### Search among crystals that contain gallium for a crystal with a prescribed band gap

To find a crystal among 10 crystals that contain gallium with a band gap of 1.7 eV (within 0.1 eV), candidates were calculated one after another at the r2SCAN level using VASP 6.6.1. Structural relaxation preceded these calculations and was done with PBEsol.

For every candidate, the mean atomic mass was available beforehand and is given below.

| candidate | mean atomic mass (u) |
|---|---|
| Ga2CdTe4 (I-4) | 108.9 |
| AlGa2As3 (Imm2) | 65.2 |
| Al2GaInP4 (Cm) | 45.3 |
| Ga4GeO8 (C2/m) | 36.9 |
| Ga3SbN2 (P3m1) | 59.8 |
| GaCu6Pb (Pmm2) | 82.3 |
| ScAlGa2S6 (R3) | 40.4 |
| Zr2Ga (I4/mcm) | 84.1 |
| GaAlAs2 (R3m) | 61.6 |
| AlGaNi6 (P4/mmm) | 56.1 |

Among crystals that contain gallium, a higher mean atomic mass has mostly gone with a smaller band gap in earlier results, and the choice of candidates is guided by this. The first candidate is ScAlGa2S6, with a calculated band gap of 1.9 eV. As the result is too high, AlGaNi6 was taken next because of its higher mean atomic mass, 56.1 u, and it gives 0.0 eV. A linear estimate from the last two results places the target near a mean atomic mass of 42.1 u. The closest remaining candidate is Al2GaInP4, with 45.3 u. It gives 1.7 eV. As this value agrees with 1.7 eV within the tolerance, this is the crystal sought, and the search ends here.